Among 11 crystals of space group P-3m1, I look for one with a density of 6.833 g/cm³, within 0.300 g/cm³, calculating one candidate at a time with PET-OMat-S in UPET.

The table below lists the mean atomic mass of each candidate, which is already known.

| candidate | mean atomic mass (u) |
|---|---|
| Zr2CrCN2 | 45.7 |
| Ga2PbH2 | 69.7 |
| Eu4HgSnS6 | 93.3 |
| Cr5Te8 | 98.5 |
| Na3As2PH18 | 11.2 |
| MgAl2Ge2 | 44.7 |
| CdPb2Te2Se | 143.5 |
| Al2Cu | 39.2 |
| Hf3SnC2 | 113.0 |
| Ga2Pt9Sn | 167.8 |
| Ti4BS2N | 35.1 |

Earlier results for crystals of space group P-3m1 show that those with a higher mean atomic mass mostly have a higher density, and I use that to guide the choice.

My first calculation is for Ga2Pt9Sn and gives 17.646 g/cm³.

Since the result lies above the target, I pick MgAl2Ge2, whose mean atomic mass is lower at 44.7 u. It gives 3.675 g/cm³.

A straight line through the last two results puts the target at a mean atomic mass of about 72.5 u. Of the crystals left, Ga2PbH2 comes nearest (69.7 u), and it gives 7.117 g/cm³.

That is within the tolerance, so this is the crystal the search was for.